The aim is to find the share of Te replaced by S that brings the volume per atom of Te (Pm-3m) to 17.582 Å³, to within 0.800 Å³. Calculations use PBE in VASP 6.6.1. Any run has to use one of 0, 37.5, 75 and 100 %.

A first run at 75 % returns 21.044 Å³. That is too high, and one run does not show which way to go, so a second run follows at 37.5 %. It gives 26.821 Å³. Linearly, the last two runs point to about 97 %. Running at 100 %, the nearest available, yields 17.254 Å³. That is close enough to the target of 17.582 Å³, and the search stops here.